### The biaxial strain in the (001) plane that gives NbCr2Si6 (C222) a chosen volume per atom

The target is a volume per atom of 12.365 Å³ for NbCr2Si6 (C222), within 0.040 Å³. The setting to vary is biaxial strain in the (001) plane. Each run uses PET-MAD-S 1.6 in UPET 0.3.1. The settings at which a calculation may be performed are restricted to -2, -1, 0, +1 and +2 %.

Start at -2 %. The result is 12.297 Å³. So far the result was too low. It is known that stretching a crystal usually gives it more volume. That pointed to -1 % as the next setting. The run gave 12.473 Å³. Result: no setting fits. The neighbours -2 % and -1 % straddle the target of 12.365 Å³. Both miss it by more than the tolerance. The closer value is 12.297 Å³, for -2 %. A straight line between the two results reaches the target at about -1.6 %.